**Matching a wanted ionisation energy within films that contain selenium**

The target is an ionisation energy of 5.36 eV, within 0.06 eV. The candidates are 13 films that contain selenium. Each is calculated in turn with PBE in the unnamed code. The table gives the mean nearest-neighbour distance for each candidate. These values come from earlier calculations.

```
candidate             crystal structure                     film  mean nearest-neighbour distance (Å)
ZnCd3Te2Se2(11-20)                 P3m1                   11.1 Å                               2.6391
Cd5SeS4(11-20)                      R3m                    6.3 Å                               2.5196
LiSbSe2(010)                     P2_1/m                   11.5 Å                               2.6174
Cd3Hg2SeS4(11-20)                   R3m                    6.4 Å                               2.5250
Sr3Ca3Ti6Se4O14(100)                  –   8 Å, Se at the surface                               2.0962
Zn2Hg2TeSe2S(11-20)                 R3m                    4.3 Å                               2.4481
Pt3Te4Se2(010)                       Cm                    4.0 Å                               2.4995
HfPtSe2S2(110)                     Imm2                   10.6 Å                               2.4578
Mg2Hg2SeS3(11-20)                   R3m                    4.2 Å                               2.4083
Cd5Se2S3(010)                        Cm                    8.5 Å                               2.5338
ZnCd3Se2S2(010)                      Cm                    4.2 Å                               2.4160
Zr2SeO3(010)                          –  10 Å, Se at the surface                               2.2158
Mg2Zn3SnSe3S3(10-10)               P31m                    6.0 Å                               2.4074
```

The choice rests on earlier results for films that contain selenium. There, a larger mean nearest-neighbour distance mostly comes with a lower ionisation energy.

Cd5SeS4(11-20) is calculated first. Its ionisation energy is 5.85 eV.

Too high. The next candidate needs a larger mean nearest-neighbour distance. We take ZnCd3Te2Se2(11-20), at 2.6391 Å. The result is 5.39 eV.

This crystal is the one we were looking for. The search ends.